Problem: find the pressure for which the calculated density of GeC (R-3m) lies within 0.030 g/cm³ of 5.262 g/cm³. Method: LDA, in CP2K 2026.2. Only the following settings are available for runs: 0, 1.5, 3, 4.5 and 6 GPa.

A first calculation at 1.5 GPa yields 4.845 g/cm³.

The value so far is too low. Since pressure raises the density, the next setting should be 4.5 GPa. The run at 4.5 GPa gives 5.179 g/cm³.

The last step went the right way but not far enough, so we go further, to 6 GPa. This gives 5.315 g/cm³.

The available settings 4.5 GPa and 6 GPa are neighbours, and the target of 5.262 g/cm³ lies between their results, yet neither result is within the tolerance. The closest of the two is 6 GPa, with 5.315 g/cm³. A straight line between the two results reaches the target at about 5.4 GPa.